Which of the crystals that contain platinum has the volume per atom we want

Finding which of the 9 crystals that contain platinum has a volume per atom of 12.72 Å³, within 0.09 Å³, meant calculating the candidates one after the other, which I did with MEAM in LAMMPS.

The mean atomic mass, which did not need calculating, is given for each candidate in the table below.

```
candidate     structure  mean atomic mass (u)
Pt5Mo                Cm                   179
CoPt3        Cu3Au type                   161
Cu5Pt             P-3m1                    85
CoPt               P2/m                   127
Ni5Pt              C2/m                    81
CuPt          CsCl type                   129
VPt3         Cu3Au type                   159
Al2Pt      antifluorite                    83
Cu3Pt        Cu3Au type                    96
```

Among crystals that contain platinum, a higher mean atomic mass has mostly gone with a larger volume per atom in earlier results, which helped decide which candidate to try. My first choice was Pt5Mo, and its volume per atom turned out to be 14.94 Å³. To bring the value down, the next candidate needed a lower mean atomic mass, so I took CuPt (129 u), which gave 12.85 Å³. From a straight line through the last two results I estimated a mean atomic mass of about 126 u, and CoPt, at 127 u, was the closest one still untried. Its result was 13.53 Å³. The rule of thumb failed for CoPt, whose result lay further from the target, so the mean atomic mass alone does not settle it. The search continued from that point. Being too high, the result pointed to a crystal with a lower mean atomic mass. That was Cu3Pt, at 96 u, with a result of 12.72 Å³. This time the result was 12.72 Å³ for Cu3Pt, close enough to 12.72 Å³, and four runs had been enough.